Finding a target ionisation energy among films with (11-20) faces that contain oxygen

We looked for a crystal among 10 films with (11-20) faces that contain oxygen whose ionisation energy is 6.456 eV, within 0.060 eV, calculating one candidate at a time using PBEsol in VASP. Previous calculations already provide the mean nearest-neighbour distance for all candidates. They are collected in the table.

| candidate | crystal structure | film | mean nearest-neighbour distance (Å) |
|---|---|---|---|
| BaSrO2(11-20) | P-6m2 | 3.6 Å | 2.40 |
| Zn2Cd2S3O(11-20) | – | 8 Å, O at the surface | 2.15 |
| LiInO2(11-20) | R-3m | 9.5 Å | 2.05 |
| PbSbAsO6(11-20) | P312 | 7.7 Å | 1.90 |
| TaNbAg2O6(11-20) | R-3 | 5.5 Å | 1.93 |
| MgGaInO4(11-20) | R3m | 6.7 Å | 1.95 |
| LaMg2TaO6(11-20) | R-3 | 8.4 Å | 2.01 |
| LiAlO2(11-20) | R-3m | 5.6 Å | 1.85 |
| CsClO3(11-20) | R3m | 12.7 Å | 1.83 |
| MgZnO2(11-20) | R-3m | 9.0 Å | 2.04 |

Among films with (11-20) faces that contain oxygen, a larger mean nearest-neighbour distance has mostly gone with a lower ionisation energy in earlier results, and the search uses this. A first calculation for Zn2Cd2S3O(11-20) yields an ionisation energy of 5.908 eV. Since the value is too low, the next candidate should have a smaller mean nearest-neighbour distance. That is LiInO2(11-20), at 2.05 Å, and it yields 5.498 eV. With LiInO2(11-20) the value went the wrong way, contrary to the rule of thumb. Clearly the mean nearest-neighbour distance does not decide everything, and the search goes on. Since the value is too low, the next candidate should have a smaller mean nearest-neighbour distance. That is TaNbAg2O6(11-20), at 1.93 Å, and it yields 5.716 eV. That is too low, so a crystal with a smaller mean nearest-neighbour distance comes next: LiAlO2(11-20), with a mean nearest-neighbour distance of 1.85 Å. It gives 5.945 eV. The result lies below the target. We therefore moved to a smaller mean nearest-neighbour distance and tried CsClO3(11-20) (1.83 Å), which gives 6.417 eV. That settles it. This crystal is the one looked for, after five runs in total.